We look for the pressure at which the density of Si3Ge5 (P3m1) reaches 4.384 g/cm³, within 0.005 g/cm³, and answer this with Tersoff calculations in LAMMPS. We restrict the search to 0, 0.5, 1, 1.5 and 2 GPa, since the setup allows runs at these settings only.

We begin with a run at 1 GPa, which gives 4.350 g/cm³. The last run leaves the value too low. It is known that pressure raises the density. Accordingly, the next run takes 2 GPa, giving 4.398 g/cm³. A straight line through the last two runs reaches the target at about 1.71 GPa. The nearest available setting is 1.5 GPa, and it gives 4.374 g/cm³. The target of 4.384 g/cm³ lies between the results for 1.5 GPa and 2 GPa, two neighbouring settings, but neither result falls within the tolerance. The closest is 1.5 GPa, with 4.374 g/cm³. A straight line between the two results reaches the target at about 1.71 GPa.